**A wanted density for Zn2SeS (P-4m2): finding the right biaxial strain in the (110) plane**

The task is to find the biaxial strain in the (110) plane at which Zn2SeS (P-4m2) has a density of 4.479 g/cm³, within 0.005 g/cm³. For this, calculations are made with PBE in SIESTA. For this question, the settings at which runs can be carried out are -1.5, -0.75, 0, +0.75 and +1.5 %, and no others.

The first run is made at 0 %, and a value of 4.502 g/cm³ is obtained.

So far the result is too high. It is known that stretching a crystal usually lowers its density. Accordingly, +0.75 % is tried next, and 4.476 g/cm³ is obtained.

The target is therefore met within the tolerance, and the search ends here after two runs.

If the runs are interpolated, exactly 4.479 g/cm³ would be reached at about +0.663 %.